# Finding a target transverse speed of sound among crystals of the Cu3Au type

Using PET-OMAD-S in UPET, I compute the transverse speed of sound of one candidate after another among 10 crystals of the Cu3Au type until one is at 1.85 km/s to within 0.06 km/s. The table below gives the mean atomic mass of each candidate, which I already had.

\begin{tabular}{lr}
\hline
candidate & mean atomic mass (u) \\
\hline
Pd3Pb & 132 \\
AuPd3 & 129 \\
Mn3Fe & 55 \\
Pt3Pb & 198 \\
CdAu3 & 176 \\
Cu3Rh & 73 \\
CaPb3 & 165 \\
MgAu3 & 154 \\
NaPb3 & 161 \\
AgMo3 & 99 \\
\hline
\end{tabular}

I go by a trend among crystals of the Cu3Au type: a higher mean atomic mass usually comes with a lower transverse speed of sound.

First run: CaPb3, with a transverse speed of sound of 1.26 km/s.

The result is below the target, so I picked AuPd3, with a lower mean atomic mass of 129 u. Result: 1.68 km/s.

The last two results point, along a straight line, to a mean atomic mass near 114 u. I ran AgMo3, whose mean atomic mass is 99 u, and got 2.74 km/s.

Stopping the search. By the guiding rule and what I have computed, the mean atomic mass of the crystal I am after should sit between 99 u and 129 u. None of the remaining candidates lies there. Closest so far: AuPd3, at 1.68 km/s.